Search for the biaxial strain in the (001) plane at which TiN (rock salt) reaches a given strain normal to the plane

Task: find the biaxial strain in the (001) plane at which the strain normal to the plane of TiN (rock salt) reaches 1.134 %, within 0.100 %. Each run calculates the strain normal to the plane with PET-MAD-S 1.6 in UPET. Only the settings -3, -1.5, +1.5 and +3 % are available for runs.

Starting at +1.5 %, the result is -0.564 %. The current value is too low. Since a crystal that is stretched in a plane usually gets thinner across it, the next run uses -3 %, which gives 1.065 %. This meets the target 1.134 % within the tolerance. The search ends here, after two runs.